The question is which pressure gives BaSe (rock salt) a density of 5.225 g/cm³, to within 0.010 g/cm³. I answered it with PET-OMat-S+D3(BJ) calculations in UPET 0.3.1. Runs are only available at 0, 0.5, 1 and 2 GPa.

At 1 GPa the result is 5.102 g/cm³.

Pressure raises the density. With the current value too low, that points to 2 GPa, and the run there gives 5.218 g/cm³.

That meets the target of 5.225 g/cm³ within the tolerance, so no further runs are needed.